Screening of crystals that contain silicon for a target minimum direct gap

The search concerns which of 9 crystals that contain silicon has a minimum direct gap of 0.954 eV to within 0.100 eV. Candidates are evaluated one by one using HSE06 in VASP. The geometries used here were obtained from an earlier relaxation with PBE.

The following table gives the mean atomic mass of each candidate, which is known in advance.

| candidate | mean atomic mass (u) |
|---|---|
| SiGeO4 (Pmn2_1) | 27.45 |
| SiGe (Imm2) | 50.36 |
| Si2PbC3 (P3m1) | 49.90 |
| Si3Ge (P3m1) | 39.22 |
| Mg2TiSiO6 (R3) | 22.06 |
| Mg2Si (antifluorite) | 25.56 |
| Ti3Pt3SiGe2 (P3m1) | 100.24 |
| SiSn (Pmm2) | 73.40 |
| MgSiN2 (R3m) | 20.10 |

Among crystals that contain silicon, a smaller minimum direct gap has mostly been found together with a higher mean atomic mass in earlier work. The selection is guided accordingly.

For MgSiN2, chosen as the starting candidate, the minimum direct gap is found to be 2.719 eV. A higher mean atomic mass is sought next because the value is too high, and Si2PbC3, with a mean atomic mass of 49.90 u, gives 1.674 eV. Taking a straight line through the preceding two results, a mean atomic mass near 70.43 u is predicted. Among the remaining crystals, SiSn (73.40 u) is nearest and yields 0.363 eV. A lower mean atomic mass is sought next because the value is too low, and SiGe, with a mean atomic mass of 50.36 u, gives 1.011 eV. The target of 0.954 eV is thus met by this crystal, and no further candidates were examined.